Target: a bulk modulus of 82 GPa, within 5 GPa, among 10 crystals that contain silver. Method: PBEsol in VASP 6.6.1, one candidate per run. The formation energy of each candidate is known from earlier calculations and is listed in the table below.

\begin{tabular}{lrr}
\hline
candidate & structure & formation energy (eV/atom) \\
\hline
AgRu3 & P4/mmm & 0.362 \\
NaAgAu2F8 & I422 & -1.399 \\
Ag3SBr & R3 & -0.172 \\
LiAg5I6 & P31m & -0.522 \\
LiAg2Ge & Heusler & -0.182 \\
Ag3Pd & P-6m2 & -0.020 \\
Ag2F & CdI2 type & -0.681 \\
ScAg2 & I4/mmm & -0.333 \\
AlCuAgPt & Pmmm & -0.379 \\
BaAgAs & P-6m2 & -0.792 \\
\hline
\end{tabular}

The choice of candidates is guided by a trend seen in earlier results for crystals that contain silver: where the formation energy is higher, the bulk modulus is mostly higher as well. LiAg5I6 is calculated first, and its bulk modulus is 28 GPa. The value is too low. We move to a higher formation energy and take LiAg2Ge (-0.182 eV/atom), which gives 81 GPa. This value satisfies the tolerance, and the search among the crystals stops with this one.